The task: find the share of Zn replaced by Cd at which ZnO (wurtzite) has a density of 5.7 g/cm³, give or take 0.1 g/cm³. Calculations with r2SCAN, run in the unnamed code, will answer it. In this tutorial, the only settings we can run are 0, 33.3, 50, 83.3 and 100 %.

At 50 %, the first run comes out at 6.3 g/cm³. This value is above the target, and one point alone does not show the direction to move. A second run at 33.3 % gives 6.2 g/cm³. Right direction, not far enough. So the next setting is 0 %, and the result is 5.7 g/cm³. Here the result matches the target of 5.7 g/cm³ within the tolerance, and the search ends.